Selection from crystals that contain indium by band gap

The band gap was to come to 2.5 eV, within 0.1 eV, for one of 11 crystals that contain indium. The candidates were calculated singly with r2SCAN+rVV10 in VASP. These calculations used structures relaxed previously with r2SCAN. Known values of the mean atomic mass for the candidates were as follows:

```
candidate          mean atomic mass (u)
InNiSn2 (P-6m2)                  102.73
In5Ag4Au3 (Cm)                   133.04
AlGaIn2O6 (Cm)                    42.23
In2CdSnO6 (P-6m2)                 55.68
In4CuAu (I422)                   119.97
AlIn3P2O10 (P1)                   37.09
LiInO2 (I4_1/amd)                 38.44
NbInAg2O5 (P4mm)                  55.94
In6P5N (P31m)                     71.48
Al2In4Sb3As3 (C2)                 91.94
In7As6P (R3m)                     91.73
```

Among crystals that contain indium, earlier results had shown that the band gap was mostly smaller where the mean atomic mass was higher. The candidates were picked with this in mind.

For NbInAg2O5, the first candidate, the band gap came out as 0.2 eV. Being too low, the result pointed to a lower mean atomic mass. AlIn3P2O10 (37.09 u) was calculated next and gave 2.9 eV. From the last two results, a linear estimate placed the target near a mean atomic mass of 39.88 u. The candidate closest to this, LiInO2 with 38.44 u, gave 2.5 eV. Its result matched 2.5 eV within the tolerance, which made it the crystal looked for.